This entry records a search among 9 films with (010) faces that contain boron for one with a net spin moment per atom of 0.188 μB, to within 0.020 μB. Candidates are calculated one after another using PBEsol in Quantum ESPRESSO. The table below lists the density of states near the Fermi level of the candidates, taken from previous calculations.

```
candidate,crystal structure,film,DOS within 0.2 eV of the Fermi level (states/eV per atom)
AlCo3B2(010),–,"11 Å, Al at the surface",0.66
FeNiB(010),Ima2,7.5 Å,0.77
CoNiB(010),Ima2,7.4 Å,0.96
Ga2Fe3B10(010),–,"8 Å, Ga at the surface",0.25
Fe3Ni5Pd2B10(010),–,"7 Å, Pd at the surface",0.44
FeNiB2(010),Pmc2_1,11.7 Å,0.51
Fe3B10P2(010),–,"8 Å, P at the surface",0.39
FeCoB2(010),Pmc2_1,7.8 Å,0.76
Mn2Fe3Ni5B10(010),–,"7 Å, Mn at the surface",0.55
```

In earlier work on films with (010) faces that contain boron, crystals with a higher density of states near the Fermi level have mostly shown a larger net spin moment per atom. The next candidate is chosen with this in mind.

Starting with Mn2Fe3Ni5B10(010), the result was 0.389 μB. As the value is too high, the search moved to a lower density of states near the Fermi level, choosing Fe3B10P2(010) (0.39 states/eV per atom). The calculation gave 0.129 μB. Drawing a straight line through the previous two results pointed to a density of states near the Fermi level of about 0.43 states/eV per atom. Among those left, Fe3Ni5Pd2B10(010) (0.44 states/eV per atom) was closest. Its result was 0.076 μB. The result for Fe3Ni5Pd2B10(010) moved away from the target, contrary to the rule of thumb. The density of states near the Fermi level is evidently not the sole factor. The search continues. As the value is too low, the search moved to a higher density of states near the Fermi level, choosing FeNiB2(010) (0.51 states/eV per atom). The calculation gave 0.199 μB. This identifies the crystal in question, and no further candidates were examined.